Selecting from crystals that contain rhenium by density of states near the Fermi level

The aim is to find which of 11 crystals that contain rhenium has a density of states near the Fermi level of 0.443 states/eV per atom, within 0.030 states/eV per atom. The density of states near the Fermi level is calculated for one candidate at a time with PBEsol in the unnamed code.

The table lists the mean nearest-neighbour distance of each candidate, taken from earlier calculations.

| candidate | structure | mean nearest-neighbour distance (Å) |
|---|---|---|
| ZrNb2Re | P2/m | 2.74 |
| MnReGe2 | P2_1 | 2.41 |
| ReW3 | P2/m | 2.71 |
| Sr2MgReS6 | Fm-3m | 2.54 |
| Sr2ReGeO6 | P-3m1 | 2.09 |
| OsRe3 | Pm-3n | 2.52 |
| Mn3In2Re3C2 | P4mm | 2.14 |
| SrReTeO6 | P312 | 2.02 |
| ReB2 | R-3m | 1.91 |
| CsRe2P2 | I4/mmm | 2.64 |
| Re2Si | P6_3/mmc | 2.52 |

For crystals that contain rhenium, earlier results link a larger mean nearest-neighbour distance with a higher density of states near the Fermi level in most cases. Candidates are picked on that basis.

The first calculation, for CsRe2P2, yields a density of states near the Fermi level of 0.722 states/eV per atom.

The result is too high, so the next candidate has a smaller mean nearest-neighbour distance: MnReGe2, at 2.41 Å. It gives 0.583 states/eV per atom.

Joining the two most recent results by a straight line indicates a mean nearest-neighbour distance of about 2.18 Å. Among those left, Mn3In2Re3C2 (2.14 Å) lies nearest and gives 0.953 states/eV per atom.

For Mn3In2Re3C2, the result departs from the rule of thumb and moves away from the target. Factors besides mean nearest-neighbour distance play a role here. The search proceeds. Since the value is above the target, a crystal with a smaller mean nearest-neighbour distance is chosen next. This is ReB2 (1.91 Å), which gives 0.273 states/eV per atom.

On a linear estimate, the target corresponds to a mean nearest-neighbour distance of about 1.97 Å. Among the candidates not yet tried, SrReTeO6 is closest with 2.02 Å. Its result is 0.429 states/eV per atom.

The value falls inside the tolerance. This is the crystal the search was for.